At which biaxial strain in the (0001) plane does the minimum direct gap of AlGaO3 (R3m) reach 2.331 eV, within 0.020 eV? PBE+D4 calculations in CP2K are used to find out. Calculations are available only at -2, -1, 0, +1 and +2 %.

We start at 0 % and obtain 2.572 eV. The value is above the target. To see the direction of change, the next run is at -2 %, which gives 2.792 eV. The last two runs, joined by a straight line, point to about +2.2 %. At +2 %, the nearest setting available, the result is 2.318 eV. With 2.318 eV at +2 %, the target of 2.331 eV is reached in three runs.